### A search among zinc-doped crystals that contain tellurium for a given change in volume per atom: progress report

Using MACE-MPA-0+D3(BJ) in MACE, we calculate the change in volume per atom of 11 zinc-doped crystals that contain tellurium one at a time until we find one at -1.4 %, within 0.1 %. Earlier calculations already give the distance to the site's neighbours for every candidate. These values are collected here.

| candidate | crystal structure | defect | mean distance to neighbours (Å) |
|---|---|---|---|
| Ga2Tl2TeSe3 | P3m1 | Zn-doped, cell of 32 atoms | 2.493 |
| Ga4Te3S | Cm | Zn-doped, cell of 32 atoms | 2.594 |
| Cd2TeSe | P3m1 | Zn-doped, cell of 32 atoms | 2.609 |
| Al4TeSe2S | P3m1 | Zn-doped, +0.75% biaxial strain in the (0001) plane, cell of 32 atoms | 2.491 |
| Ga3InTeS3 | P3m1 | Zn-doped, cell of 32 atoms | 2.440 |
| Sb4Te5Se | R-3m | Zn-doped, cell of 30 atoms | 2.829 |
| BiSbTe3 | R3m | Zn-doped, cell of 35 atoms | 2.943 |
| GaAgTe2 | I-42d | Zn-doped, cell of 32 atoms | 2.680 |
| Al4TeSeS2 | P3m1 | Zn-doped, cell of 32 atoms | 2.433 |
| AlGaIn2Te4 | P3m1 | Zn-doped, cell of 32 atoms | 2.643 |
| Al4Te2SeS | P3m1 | Zn-doped, cell of 32 atoms | 2.511 |

Among zinc-doped crystals that contain tellurium, a larger distance to the site's neighbours has mostly gone together with a smaller change in volume per atom in earlier results. That trend helps decide which candidate to try next. A first run for Zn-doped Al4TeSe2S yields 1.1 %. The result is above the target, which points to a crystal with a larger distance to the site's neighbours. Next is Zn-doped BiSbTe3 (2.943 Å), giving -1.4 %. This crystal is the one we were looking for, so the search stops here.